# Dependence of the mean nearest-neighbour distance of SrTiO3 (cubic perovskite) on biaxial strain in the (110) plane

The aim is to find the biaxial strain in the (110) plane at which the mean nearest-neighbour distance of SrTiO3 (cubic perovskite) reaches 2.1341 Å, within 0.0010 Å. This is determined by calculations with PET-OMat-S in UPET. Calculations are available only at -1, 0, +1 and +2 %.

Starting at +1 % gave 2.1375 Å. It is known that stretching a crystal usually moves its atoms apart. Because the current value is too high, -1 % was chosen next, and it yielded 2.1198 Å. The target lies between the results at -1 % and +1 %, so 0 %, between the two, was tried next. It gave 2.1347 Å. The target of 2.1341 Å is thereby met within the tolerance, and the search was stopped.